Using PBE in Elk, the net spin moment per atom is calculated for candidates from 9 crystals with the rock-salt structure in turn until one lies within 0.10 μB of 0.50 μB. Geometries come from a prior relaxation with PBEsol.

The table lists the density of states near the Fermi level of each candidate, taken from earlier calculations.

| candidate | DOS within 0.2 eV of the Fermi level (states/eV per atom) |
|---|---|
| MnN | 0.6 |
| GdAs | 0.1 |
| NiO | 0.7 |
| CrN | 1.2 |
| CeTe | 3.9 |
| CoH | 0.6 |
| GdS | 0.8 |
| MnS | 0.6 |
| GdP | 0.1 |

The candidates are crystals with the rock-salt structure. For such crystals with the rock-salt structure, earlier results link a higher density of states near the Fermi level with a smaller net spin moment per atom in most cases. The choice relies on this link. The first candidate is GdS, with a net spin moment per atom of 3.39 μB. To bring the value down, CeTe is calculated next, with a higher density of states near the Fermi level of 3.9 states/eV per atom. It yields 0.50 μB. This crystal meets the target, which ends the search.